### Crystals that contain tin screened by bulk modulus

The aim was to find which of 12 crystals that contain tin had a bulk modulus of 144.9 GPa, within 4.0 GPa. The bulk modulus was calculated for one candidate at a time with PET-OMat-S in UPET. Values of the mean nearest-neighbour distance were available from earlier calculations for all candidates. They are collected in the table below.

| candidate | structure | mean nearest-neighbour distance (Å) |
|---|---|---|
| Zr2PtSnS8 | C2/c | 2.48 |
| Si2Ge3Sn5 | R3m | 2.61 |
| Zn3Ag3Sn2 | Pmm2 | 2.83 |
| Ge2SnN4 | Cc | 1.88 |
| Nb2NiSnO8 | C2/m | 1.90 |
| CoNi3Au2Sn2 | Fmmm | 2.70 |
| CdSnPbSe3 | Cm | 2.91 |
| SnC | zinc blende | 2.20 |
| Ge3Sn | Cm | 2.54 |
| SiSn4 | R-3m | 2.73 |
| Na2SnPb | P6_3/mmc | 3.17 |
| Na2CdSnSe4 | C2/m | 2.82 |

Candidates were chosen using a trend seen in earlier results for crystals that contain tin, where a larger mean nearest-neighbour distance mostly came with a lower bulk modulus.

The first calculation, for Zn3Ag3Sn2, gave a bulk modulus of 59.3 GPa.

Since the value was too low, SnC was calculated next, as its mean nearest-neighbour distance of 2.20 Å was smaller. The result was 118.8 GPa.

A linear estimate from the last two results placed the target near a mean nearest-neighbour distance of 1.92 Å. The closest remaining candidate was Nb2NiSnO8, at 1.90 Å, which gave 71.9 GPa.

Contrary to the rule of thumb, Nb2NiSnO8 took the value further from the target. The mean nearest-neighbour distance alone did not decide the outcome, and the search went on. To raise the value, a smaller mean nearest-neighbour distance was needed. Ge2SnN4, with a mean nearest-neighbour distance of 1.88 Å, came next and gave 145.7 GPa.

This crystal met the target of 144.9 GPa and was therefore the one sought.